Question: what pressure gives Si5Ge (Imm2) a band gap of 0.49 eV, within 0.01 eV? Runs at several settings with PBE+SOC in GPAW 26.7.0 answer it. Before these calculations, the structures had been relaxed with PBEsol. The calculations are limited to 0, 2, 4, 6 and 8 GPa, and no other settings are possible.

A first calculation at 0 GPa gives 0.52 eV.

First run: extreme setting, value too high. Only the settings on one side remain, so 2 GPa comes next. Result: 0.48 eV.

This is within the tolerance, so the search stops here.

For exactly 0.49 eV, interpolation between the runs suggests a setting of about 1.50 GPa.